The question here is which of 12 films that contain silicon reaches a work function of 4.720 eV, within 0.060 eV. Candidates are calculated one after the other with PBEsol, using GPAW. For each candidate, the mean nearest-neighbour distance is already known from previous calculations. These values are listed below.

\begin{tabular}{lrrr}
\hline
candidate & crystal structure & film & mean nearest-neighbour distance (Å) \\
\hline
NiRuSiGe(001) & P2\_1 & 4.7 Å & 2.3073 \\
TiNbSi2Ge2(100) & C2 & 6.4 Å & 2.5701 \\
TaNbSi4(0001) & – & 9 Å, Ta at the surface & 2.5798 \\
Ba3Al2Si2(010) & Immm & 7.5 Å & 2.8957 \\
LiYSi(10-10) & P-62m & 12.0 Å & 2.7338 \\
Ti2SiGe(11-20) & P-6m2 & 7.0 Å & 2.4436 \\
Ru2SiGe(001) & P2\_1 & 4.8 Å & 2.4278 \\
MoSiC2(11-20) & P6\_3mc & 4.6 Å & 1.8636 \\
Ti5Al3Si2(110) & – & 10 Å, Si at the surface & 2.7316 \\
NbSi2(0001) & P6\_222 & 8.8 Å & 2.5646 \\
Si3Sn2C(100) & Imm2 & 11.2 Å & 2.1405 \\
Ti2AlSi3(010) & Amm2 & 3.6 Å & 2.5047 \\
\hline
\end{tabular}

Among films that contain silicon, earlier results suggest that the work function mostly falls as the mean nearest-neighbour distance rises. The search uses this to choose the next candidate.

1. For the first candidate, LiYSi(10-10), the calculation gives 2.949 eV.
2. To bring the result up, the search picks a crystal with a smaller mean nearest-neighbour distance: MoSiC2(11-20) (1.8636 Å). It gives 4.754 eV.

With this result the search is complete. It took two runs in total.